A search through crystals of space group R3m for a wanted value of minimum optical phonon frequency

Among 9 crystals of space group R3m, one with a minimum optical phonon frequency of 74.2 cm⁻¹, within 3.0 cm⁻¹, is to be found. Candidates are calculated one by one with LDA in the unnamed plane-wave code. The mean atomic mass is already known for every candidate, as listed below.

```
candidate    mean atomic mass (u)
In2CS                          68
ZrRuSiN                        59
Al3InSb4                       85
InTe                          121
TiTa3C3                        90
AlGa4In3As8                    78
Hg2AsI                        151
BaSrTi2O6                      42
ZrTiSiN                        45
```

We can be guided by a trend seen before in crystals of space group R3m: those with a higher mean atomic mass mostly have a lower minimum optical phonon frequency.

For the first candidate, InTe, we obtain a minimum optical phonon frequency of 34.5 cm⁻¹.

The result is below the target. The next candidate should have a lower mean atomic mass, so we take TiTa3C3 (90 u) and obtain 72.5 cm⁻¹.

That matches the target of 74.2 cm⁻¹, and the search is complete.